Using PBE in GPAW, runs on TiWCN (R3m) are made at several values of pressure until the lattice parameter a comes to 3.0498 Å, within 0.0020 Å. No settings other than 0, 3, 6 and 12 GPa could be computed in this series.

A first calculation was made at 6 GPa. It gave 3.0342 Å.

Since the value so far is too low and pressure usually shortens the lattice parameters, the search continued with 0 GPa. This run gave 3.0534 Å.

The target is enclosed by the runs at 0 GPa and 6 GPa. A run at 3 GPa, which lies between them, gave 3.0436 Å.

No available setting gives a result within the tolerance. The two settings on either side of the target of 3.0498 Å are 0 GPa and 3 GPa, and the closer of them is 0 GPa, which gave 3.0534 Å. Linear interpolation between their results indicates a setting of about 1.1 GPa.